Which of the crystals that contain gold has the elastic constant C12 we need

I went looking among 12 crystals that contain gold for one with an elastic constant C12 of 31.7 GPa (tolerance 2.0 GPa), running UPET with PET-OMat-S on one candidate after another. The table below lists the volume per atom of each candidate, which I took from earlier calculations.

```json
[
  {"candidate": "InAuP2 (P-4m2)", "volume per atom (Å³)": 23.23},
  {"candidate": "CoAuSn2 (R3)", "volume per atom (Å³)": 20.18},
  {"candidate": "Cu2AuAsSe4 (P-42m)", "volume per atom (Å³)": 23.59},
  {"candidate": "MgZn2Au (Heusler)", "volume per atom (Å³)": 16.26},
  {"candidate": "YMgCdAu (F-43m)", "volume per atom (Å³)": 21.81},
  {"candidate": "Ca2AgAuP2 (P-6m2)", "volume per atom (Å³)": 21.22},
  {"candidate": "InCuAuBi (P3m1)", "volume per atom (Å³)": 22.60},
  {"candidate": "TiGaAu (half-Heusler)", "volume per atom (Å³)": 18.84},
  {"candidate": "Ga2NiAu (P3m1)", "volume per atom (Å³)": 15.75},
  {"candidate": "InAu3Pd (P3m1)", "volume per atom (Å³)": 20.33},
  {"candidate": "GaIn2AuSb4 (R3m)", "volume per atom (Å³)": 33.13},
  {"candidate": "AuSbS2 (R-3m)", "volume per atom (Å³)": 21.03}
]
```

The choice was guided by earlier results on crystals that contain gold: those with a larger volume per atom mostly have a lower elastic constant C12.

I began with Ga2NiAu and found an elastic constant C12 of 87.5 GPa.

That was too high. I tried Cu2AuAsSe4 next, with a volume per atom of 23.59 Å³, which is larger, and found 54.4 GPa.

Too high. Next I took GaIn2AuSb4, whose volume per atom is larger (33.13 Å³), and got 31.1 GPa.

So this is the crystal I was looking for, and I stopped after three runs.